Which of 8 crystals of three elements has a band gap of 1.5 eV, within 0.1 eV? We compute the band gap one candidate at a time with r2SCAN+rVV10 in the unnamed plane-wave code. Structures were relaxed beforehand with r2SCAN. Known values of the mean atomic mass for the candidates:

| candidate | structure | mean atomic mass (u) |
|---|---|---|
| RbFeBr4 | P4/mmm | 76.8 |
| AlGaO3 | Cc | 28.9 |
| TiAlAg2 | P4/mmm | 72.6 |
| Ga2GeO5 | C2/c | 36.5 |
| AlGa4As5 | R3m | 68.0 |
| FeAsSe | P2_1/c | 69.9 |
| Si3Sn9O16 | C222 | 50.3 |
| AlCuAg | Imm2 | 66.1 |

The choice is guided by earlier results for crystals of three elements: where the mean atomic mass is higher, the band gap is mostly smaller. The first candidate is AlGa4As5, with a band gap of 1.1 eV. Too low. Next is AlCuAg, with the lower mean atomic mass of 66.1 u, giving 0.0 eV. The result for AlCuAg moved away from the target, against the rule of thumb, so the mean atomic mass is not all that counts. The search continues. Since the value is too low, we pick Si3Sn9O16 with its lower mean atomic mass (50.3 u) and obtain 1.5 eV. This lies close enough to the target of 1.5 eV, which makes this crystal the answer.